This section describes a search for the biaxial strain in the (001) plane that brings the mean nearest-neighbour distance of Fe3Co2Ni7 (Pmmm) to 2.45 Å, within a tolerance of 0.01 Å. All runs used EAM in LAMMPS. Runs could be performed only at -3, -2, -1 and 0 %.

At 0 %, the first calculation yields 2.50 Å. Our value is too high. We know that stretching a crystal usually moves its atoms apart, so the next setting to try is −1 %, and it yields 2.48 Å. This moved toward the target but fell short of it. Going further, to −2 %, gives 2.46 Å. That result lies within the tolerance, so the search stops after three runs.